Our target is a maximum gap near the Fermi level of 3.0 eV, with a tolerance of 0.1 eV, somewhere among 8 magnesium-doped crystals. We calculate the candidates one by one with r2SCAN+D3(BJ) in the unnamed code.

Earlier calculations give the distance to the site's neighbours of each candidate, listed in the table below.

```
candidate,crystal structure,defect,mean distance to neighbours (Å)
MoSe2,P6_3/mmc,"Mg-doped, cell of 24 atoms",2.6004
InSe,R3m,"Mg-doped, cell of 28 atoms",2.7429
Na2O,antifluorite,"Mg-doped, cell of 48 atoms",2.0711
BeCdSn2As4,I-42m,"Mg-doped, cell of 40 atoms",2.5381
Bi2Te2S,R-3m,"Mg-doped, cell of 35 atoms",2.8363
AlInO3,P6_3/mmc,"Mg-doped, cell of 30 atoms",2.0253
ZrO2,P2_1/c,"Mg-doped, cell of 24 atoms",2.1714
SiC,P6_3mc,"Mg-doped, cell of 48 atoms",2.0943
```

The search is guided by a trend seen in earlier results for magnesium-doped crystals. Those with a larger distance to the site's neighbours mostly have a smaller maximum gap near the Fermi level.

First up is Mg-doped SiC, with a result of 0.8 eV. That is too low, so the next candidate has a smaller distance to the site's neighbours: Mg-doped AlInO3, with 2.0253 Å. It gives 3.0 eV. Since this matches 3.0 eV within the tolerance, the search ends with this crystal.